## Biaxial strain in the (10-10) plane required for a given volume per atom of Li2Cr3TeO8 (R-3m)

For Li2Cr3TeO8 (R-3m), the biaxial strain in the (10-10) plane is varied until the calculated volume per atom equals 10.89 Å³ within 0.02 Å³. All runs use PBEsol in VASP. Only the following settings can be evaluated: 0, +0.75, +1.5 and +2.25 %.

An initial run is made at 0 % and gives 10.78 Å³.

The value so far is too low. Since stretching a crystal usually gives it more volume, the next run uses +0.75 %, which gives 10.88 Å³.

The result agrees with the target of 10.89 Å³ within the tolerance, so no further runs are needed.